The task is to find the strain along [001] under uniaxial stress at which BaFe2S4 (I4/m) has a volume per atom of 19.54 Å³, within 0.01 Å³. The calculations are carried out with AM05 in VASP. The runs are restricted to -1.5, -1, -0.5 and 0 %, and no other settings can be used.

The first calculation is made at 0 % and gives 19.60 Å³.

The current value is too high, and stretching a crystal usually gives it more volume. This points towards -1 %, where the result is 19.47 Å³.

A linear estimate from the last two runs puts the target at about -0.46 %. The nearest setting we can use is -0.5 %, giving 19.54 Å³.

The target of 19.54 Å³ is met within the tolerance, and the search ends here.